**Search over share of In replaced by Ga for a target Poisson's ratio in InAs (zinc blende)**

At which share of In replaced by Ga does InAs (zinc blende) attain a Poisson's ratio of 0.2478, within 0.0020? The question was addressed by a series of r2SCAN calculations in the unnamed code. Runs can be carried out at 0, 25, 50 and 75 % and at no other settings.

At 25 %, the first calculation yielded 0.2756. Being above the target, this value calls for a second run to show which way to go. At 0 %, 0.2859 was obtained. From a straight line through the last two points, the target is expected at approximately 92 %, so the nearest available setting, 75 %, was used next, giving 0.2482. The required value of 0.2478 is reproduced within the tolerance. No further settings were tried.